## Tuning the density of HfSeS (P3m1) by biaxial strain in the (0001) plane

For HfSeS (P3m1), the aim is a density of 6.632 g/cm³ within 0.030 g/cm³, reached by varying the biaxial strain in the (0001) plane. The runs use rev-vdW-DF2 in CP2K. Calculations are available only at the settings -3, -1.5, 0, +1.5 and +3 %.

A first calculation at -3 % yields 7.135 g/cm³. It is known that stretching a crystal usually lowers its density. As the result so far is too high, the search moves to 0 %, where the value is 6.797 g/cm³. By a linear estimate through the last two points, the target lies at about +1.5 %. The next run therefore uses +1.5 % and gives 6.645 g/cm³. This is within the tolerance, and the search ends after three runs.